## Matching a required mean nearest-neighbour distance of BaZrO3 (cubic perovskite) through the biaxial strain in the (001) plane

For BaZrO3 (cubic perovskite), the biaxial strain in the (001) plane was varied to bring the mean nearest-neighbour distance to 2.302 Å, within 0.001 Å. Each run was a PBE calculation in VASP. Runs were possible only at the settings 0, +1.5, +3 and +4.5 %, so the calculations were limited to these values.

The first setting tried was 0 %, and the result was 2.293 Å. At this point the value was too low. From physics, stretching a crystal usually moves its atoms apart. Following this, +3 % was run next and gave 2.311 Å. The last two runs, joined by a straight line, pointed to about +1.5 %. Since the nearest available setting was +1.5 %, the run was made there. It gave 2.302 Å. As this was close enough to 2.302 Å, the search was finished.